# Screening crystals that contain tungsten by volume per atom

Task: among 11 crystals that contain tungsten, find one with a volume per atom of 14.398 Å³, within 0.300 Å³. Each candidate is calculated separately with PBE in VASP.

For every candidate, the mean atomic mass is already available:

```
candidate  structure  mean atomic mass (u)
Ta3WC4          C2/m                  96.8
Ta3WSi2           C2                 130.5
Li2IrWO6         R-3                  48.6
WN2         P6_3/mmc                  70.6
TaWMo           Fmm2                 153.6
AlWSb           I4mm                 110.9
Al2WSnO8          Cm                  40.4
W3N8            Cmmm                  60.3
W5Si9Sn         Fmm2                  86.0
LiRu2W       Heusler                  98.2
Ru3WO8          Cmmm                  51.3
```

In earlier results for crystals that contain tungsten, crystals with a higher mean atomic mass mostly show a larger volume per atom. That is the rule used here to select candidates.

The first candidate is WN2, with a volume per atom of 9.689 Å³. That is too low, so the next candidate should have a higher mean atomic mass: TaWMo, with 153.6 u. It gives 16.638 Å³. Drawing a straight line through the last two results gives a mean atomic mass of about 126.8 u. The closest remaining candidate is Ta3WSi2, at 130.5 u, which gives 15.855 Å³. From a linear estimate based on the last two results, the target lies near a mean atomic mass of 87.5 u. We take W5Si9Sn (86.0 u) and get 14.326 Å³. That is within the tolerance, so this crystal is the answer, found after four runs.